The aim was to find the biaxial strain in the (001) plane for which the band gap of GeO2 (rutile) equals 2.24 eV within 0.01 eV. All runs used r2SCAN in VASP 6.6.1. Calculations are available only at the following settings: 0, +0.5, +1 and +1.5 %.

The first setting, 0 %, gives a value of 2.28 eV. Since the initial calculation was performed at the extreme setting and already exceeded the target, the search could continue in one direction only. The setting +1 % was examined next and yielded 2.17 eV.

The straight line through the last two points meets the target at roughly +0.36 %. We therefore ran +0.5 %, the nearest available setting, and obtained 2.22 eV. The search ends without a setting that meets the tolerance. The target of 2.24 eV falls between the results obtained at 0 % and +0.5 %, which are adjacent among the available settings. The nearest value, 2.22 eV, belongs to +0.5 %. A straight line between the two results would reach the target at about +0.33 %.

The table below summarizes all runs described above, in chronological order.

```
strain (%),band gap (eV)
0,2.28
1,2.17
0.5,2.22
```